For TiSiN2O (Cc), I searched for the biaxial strain in the (010) plane that gives a mean nearest-neighbour distance of 1.728 Å, within 0.001 Å. The runs used PBEsol in SIESTA 5.4.2. The runs are limited to -1.2, 0, +1.2 and +2.4 %.

At 0 %, the first result is 1.718 Å. Right now the value is too low. Since stretching a crystal usually moves its atoms apart, I moved to +1.2 %. The value there is 1.722 Å.

A straight line through the last two runs reaches the target at about +3.0 %. The nearest available setting is +2.4 %, which gives 1.727 Å. That result meets the target within the tolerance. No further runs are needed.